Question: which of the 13 crystals that contain oxygen has an effective electron mass of 0.361 mₑ, within 0.020 mₑ? I calculate the effective electron mass with PBE in Elk 10.4.9, one candidate at a time. Table of band gap for the candidates, taken from earlier calculations:

```
candidate                  band gap (eV)
ZrO2 (P4_2/nmc)                    4.022
HfO2 (P4_2/nmc)                    4.694
Cs2O (R-3m)                        0.548
BaSrSeO (P4/mmm)                   1.728
AlAgO2 (R3m)                       1.046
LiAlO2 (R-3m)                      6.178
BaSrTeO (P4/mmm)                   1.288
LaYAl2O6 (R32)                     4.550
CaSnO3 (cubic perovskite)          1.340
ZrTiO4 (I-4m2)                     2.202
AlAgO2 (R-3m)                      0.793
KNaO (half-Heusler)                1.700
MgO (rock salt)                    4.502
```

Earlier results for crystals that contain oxygen show that those with a larger band gap mostly have a larger effective electron mass. I use this to choose the next candidate.

Run 1 is BaSrTeO, giving 0.325 mₑ. The result is too low. Next is CaSnO3, with a band gap of 1.340 eV, which is larger. It gives 0.202 mₑ. CaSnO3 does not follow the guide: its result is further off. So band gap is not the only thing that matters, and I continue. Since the value is too low, I pick ZrTiO4, whose band gap is larger at 2.202 eV. Result: 0.780 mₑ. A straight line through the last two results puts the target at a band gap of about 1.577 eV. Of the candidates left, KNaO is nearest (1.700 eV), and it gives 0.359 mₑ. That is the one. I stop here.